This section seeks, among 16 crystals of space group C2/m that contain palladium, one whose minimum optical phonon frequency is 38.51 cm⁻¹ within 3.00 cm⁻¹. Each candidate is calculated in turn with PET-OMat-S in UPET 0.3.1.

Listed in the following table is the bulk modulus of each candidate, as obtained in earlier calculations.

```
candidate   bulk modulus (GPa)
Ga2Pd3Sb2                90.52
Au3Pd2                  149.80
AgHgPd2                 115.80
CaLaPd4Ge4               90.16
Cd4Pd3                   30.65
AgAuPd2                 136.49
Ni7Pd                   198.67
Na4NiPdAs4               28.19
NaLiPd6                 108.35
AuPd3Sn4                 88.37
Co6Pd                   170.70
In2NiPd                 102.37
Li4NiPdAs4               46.87
Co3NiPd2O6              168.95
Ni3Pd2                  181.91
FeCo2Pd2                163.54
```

Among crystals of space group C2/m that contain palladium, a higher bulk modulus has mostly gone with a higher minimum optical phonon frequency in earlier results, and the choice of candidates follows this.

First, AgHgPd2 is calculated, giving a minimum optical phonon frequency of 83.50 cm⁻¹. Since the value is too high, a crystal with a lower bulk modulus is chosen next. This is Cd4Pd3, with 30.65 GPa, and it gives 36.77 cm⁻¹. This crystal is therefore the one that was sought.